This search looks for a crystal with a minimum direct gap of 1.24 eV, within 0.02 eV, among 9 crystals that contain selenium. The minimum direct gap is calculated with PBE+rVV10L in VASP 6.6.1, one candidate at a time. The structures used here come from a prior relaxation with rVV10. For all candidates, the mean atomic mass is known in advance. It is listed in the following table.

| candidate | structure | mean atomic mass (u) |
|---|---|---|
| GeSnSe2 | Pmc2_1 | 87 |
| GaAsP2Se6 | R3 | 68 |
| WMoTe2Se2 | P-6m2 | 115 |
| WMo3Se6S2 | P3m1 | 84 |
| SnSe | Pnma | 99 |
| Ge2SeS | Pmc2_1 | 64 |
| Mo2Te3Se | P3m1 | 109 |
| GeSb2Te2Se2 | R3m | 104 |
| PbSeO3 | P2_1/m | 67 |

Earlier results cover crystals that contain selenium. They show that a higher mean atomic mass mostly comes with a smaller minimum direct gap. The workflow uses this to pick candidates. GeSnSe2 is calculated first. It gives 0.88 eV. The result lies below the target. The search moves to a lower mean atomic mass. The next candidate is WMo3Se6S2, with 84 u. It yields 0.69 eV. WMo3Se6S2 breaks the expected tendency. Its result is further from the target than before. The mean atomic mass is therefore not the only factor. Since the value is too low, the next crystal needs a lower mean atomic mass. GaAsP2Se6 has a mean atomic mass of 68 u. Its calculated value is 0.85 eV. The value is too low. Ge2SeS is calculated next, because its mean atomic mass of 64 u is lower. The result is 1.24 eV. The target of 1.24 eV is met by this crystal. The search stops after four runs.